Question: at which pressure does the Debye temperature of BN (wurtzite) come to 1867.46 K, within 2.00 K? I answer it with PET-OMAD-S calculations in UPET 0.3.1. I have no settings other than 0, 4, 8 and 16 GPa to work with.

First run, at 8 GPa: 1854.95 K.

Too low, direction unknown. I try 4 GPa and get 1844.91 K.

From a straight line through the last two runs: about 13.0 GPa. Next run at 16 GPa, the closest I can use. Result: 1866.39 K.

This is close enough to 1867.46 K. The search ends after three runs.